We search 12 crystals of four elements for a bulk modulus of 204 GPa, with a tolerance of 6 GPa. Candidates are calculated one by one using SevenNet-0 in SevenNet.

Previous calculations provide the volume per atom of each candidate. The table lists them.

| candidate | volume per atom (Å³) |
|---|---|
| InFe2Co4Ge (R-3m) | 12.5 |
| YHfCoNi (Pmc2_1) | 17.9 |
| Al3SbAsP (Cm) | 24.3 |
| K2NiAgF6 (Fm-3m) | 15.2 |
| ZrHfGe2O8 (Pm) | 11.7 |
| La2AlRuO6 (Fm-3m) | 11.9 |
| Sr2RuSnO6 (P4/mmm) | 13.3 |
| Na2TaNbO6 (P4/mmm) | 12.8 |
| HfSi2SnO8 (I-4m2) | 11.1 |
| Mg2ZnCd3O6 (Cm) | 14.5 |
| Sr3ZrRuO7 (I4mm) | 14.6 |
| MgZnHg2Te4 (Pmm2) | 34.3 |

For crystals of four elements, earlier results link a larger volume per atom to a lower bulk modulus in most cases. The choice of candidates follows this rule. For ZrHfGe2O8, the first candidate, the calculation gives 97 GPa. We need a higher value and therefore a smaller volume per atom. The next candidate, HfSi2SnO8 (11.1 Å³), yields 202 GPa. This crystal meets the target of 204 GPa, and the search stops here.